**How the strain along [010] under uniaxial stress sets the volume per atom of ZrHf2TiS8 (P2/m)**

In this example, the question is at which strain along [010] under uniaxial stress the volume per atom of ZrHf2TiS8 (P2/m) reaches 20.99 Å³, within 0.03 Å³. To answer it, we run calculations with PET-OMat-S+D3(BJ) in UPET 0.3.1. You cannot pick any value you like here. Runs are possible at 0, +1.5, +3 and +4.5 %, and at no other settings.

The first calculation, at 0 %, gives 20.82 Å³. So far the value is too low. Since stretching a crystal usually gives it more volume, the next setting should lie on the side this points to, so we try +1.5 %. It gives 21.00 Å³. That is within the tolerance of the target, so the search is finished. To hit 20.99 Å³ exactly, interpolation between the runs points to a setting of about +1.42 %.